Which of 14 films that contain tin has a minimum direct gap of 1.20 eV, within 0.10 eV? The minimum direct gap is calculated with PBEsol in Quantum ESPRESSO, one candidate at a time.

For each candidate, the mean nearest-neighbour distance is known from earlier calculations:

| candidate | crystal structure | film | mean nearest-neighbour distance (Å) |
|---|---|---|---|
| Ca2SnO4(010) | Pbam | 9.7 Å | 2.1246 |
| CdSnO3(001) | C2/m | 7.0 Å | 2.0463 |
| Rb2SnBr6(111) | Fm-3m | 18.4 Å | 2.8493 |
| Cd2SnO4(010) | Pbam | 9.9 Å | 2.1013 |
| HfSnO4(010) | P2_1/m | 5.2 Å | 2.0190 |
| Sn5Se4S(11-20) | R-3m | 4.2 Å | 2.7058 |
| CaSnO3(0001) | R-3 | 5.1 Å | 2.0992 |
| SnSiO4(010) | P2_1/c | 6.8 Å | 1.7807 |
| SnO2(0001) | P3_221 | 6.3 Å | 1.9780 |
| PtSnS4(110) | Imma | 10.2 Å | 2.3692 |
| SnS2(001) | Fd-3m | 7.8 Å | 2.5158 |
| Sc2SnO5(001) | Cmcm | 5.2 Å | 1.9459 |
| KSnAs(10-10) | P6_3mc | 3.6 Å | 2.7836 |
| CsRbSnF6(11-20) | P3m1 | 12.4 Å | 2.1815 |

Among films that contain tin, a larger mean nearest-neighbour distance has mostly gone with a smaller minimum direct gap in earlier results. The choice of the next candidate relies on this, within films that contain tin only.

1. A first calculation for KSnAs(10-10) yields 0.86 eV.
2. This is too low, so a crystal with a smaller mean nearest-neighbour distance is next: Sn5Se4S(11-20), with 2.7058 Å. It gives 1.18 eV.

The value lies within the tolerance, so this crystal is the answer to the search.